My target is a mean nearest-neighbour distance of 1.754 Å for Si2GeC5 (Cm), with a tolerance of 0.001 Å. I vary the strain along [100] under uniaxial stress and calculate each setting with PBE in VASP. I can only run calculations at the following settings: -2, -1, 0, +1 and +2 %.

At 0 % I get 1.750 Å. The value so far was too low. Since stretching a crystal usually moves its atoms apart, I moved to +2 %, on the side this points to, and obtained 1.757 Å. From a straight line through the two most recent points, the target should be near +1.1 %. Running at +1 %, the closest available setting, gives 1.754 Å. Since this is within the tolerance, no further runs were needed.